Calculations with MACE-MPA-0 in MACE were used to find the share of N replaced by P at which AlB2N3 (I-4m2) attains a volume per atom of 7.8 Å³, within 0.2 Å³. Calculations can be performed only at the following settings: 0, 16.7, 50, 83.3 and 100 %.

The search was begun at 0 %, where 7.4 Å³ was obtained. Since the first run, at the outermost setting, gave too low a value, only one direction was left open. Accordingly, 50 % was examined next, and 10.6 Å³ was obtained. Since the target falls between the values obtained at 0 % and 50 %, the next run was placed at 16.7 %, giving 8.5 Å³. The search ended without a suitable setting. The target of 7.8 Å³ lies between the results for the neighbouring settings 0 % and 16.7 %, but neither is within the tolerance. The closer of the two is 0 %, with 7.4 Å³, and a straight line between the two results reaches the target at about 6 %.